The task is to find the biaxial strain in the (0001) plane that brings the density of Sb2Te3 (R-3m) to 6.55 g/cm³ within 0.01 g/cm³. To this end, calculations were performed with PBE+D3(BJ) in VASP 6.6.1. Runs are possible at -0.5, 0, +0.5 and +1 % and at no other settings.

The initial run was made at 0 % and produced 6.61 g/cm³. The value obtained so far is too high. Since stretching a crystal usually lowers its density, the next run was made at +0.5 %, which gives 6.58 g/cm³. On a straight-line estimate through the last two results, the target lies at about +1.00 %. The next run was therefore made at +1 %, the nearest possible setting, and gave 6.55 g/cm³. The tolerance is met, and the search is accordingly closed.